At which share of Sc replaced by Y does the band gap of Sc2AlN3 (Immm) reach 0.57 eV, to within 0.01 eV? Calculations with PBE in the unnamed plane-wave code answer the question. The available runs cover 0, 25, 50, 75 and 100 % and nothing in between.

The first run, at 50 %, gives 0.60 eV. The result lies above the target, and one run cannot tell whether to raise or lower the setting. A second run at 0 % probes this and gives 0.53 eV. A linear estimate from the last two results points to about 29 %. We run the nearest available setting, 25 %, and get 0.57 eV. The value meets the target of 0.57 eV within the tolerance. The search is complete after three runs.